Reaching a set density in GaAlSb2 (P-4m2) by adjusting the biaxial strain in the (001) plane

For GaAlSb2 (P-4m2), the biaxial strain in the (001) plane is varied until the density reaches 4.89 g/cm³ within 0.01 g/cm³. Each run is an rSCAN calculation in VASP. No values are stored for settings other than -1.2, 0, +1.2 and +2.4 %.

At +1.2 %, the starting run gives 4.77 g/cm³. It is known that stretching a crystal usually lowers its density. With the current value too low, the next setting is -1.2 %, and it gives 4.89 g/cm³. With the target of 4.89 g/cm³ met within the tolerance, the search ends.